Objective: identify which of 10 crystals of three elements has a minimum direct gap of 2.272 eV, within 0.060 eV. The minimum direct gap is calculated for one candidate at a time with PBEsol in CP2K.

Earlier calculations give the following values of volume per atom for the candidates.

```
candidate     structure  volume per atom (Å³)
KHgSe              C2/m                 30.42
AlIn2P3            Imm2                 23.91
Ca3SeO2           P-3m1                 17.08
LiNbS2         P6_3/mmc                 15.60
RbLuSe2            R-3m                 28.86
VFeP       half-Heusler                 12.39
Ca4Te3Se          Pm-3m                 30.22
Al5BN6             P3m1                  9.84
La2MgO4          I4/mmm                 13.58
LuTlSe2            R-3m                 27.21
```

In earlier results for crystals of three elements, crystals with a larger volume per atom mostly had a smaller minimum direct gap, and this is used to direct the search. The first candidate is Ca3SeO2. Its minimum direct gap is 1.575 eV. Below target. Selecting a smaller volume per atom: Al5BN6, volume per atom 9.84 Å³, result 4.037 eV. The two most recent results, on a straight line, reach the target at a volume per atom of approximately 15.03 Å³. Calculated next: LiNbS2 (15.60 Å³), with 1.635 eV. Linear estimate: target at volume per atom ≈ 14.07 Å³. Nearest remaining candidate: La2MgO4, volume per atom 13.58 Å³. Result: 2.444 eV. Outcome: no match. Expected range of volume per atom, derived from the results so far and the search rule: 13.58 Å³ to 15.60 Å³. Untried candidates within this range: none. Closest computed value: 2.444 eV, for La2MgO4. Runs performed: four runs.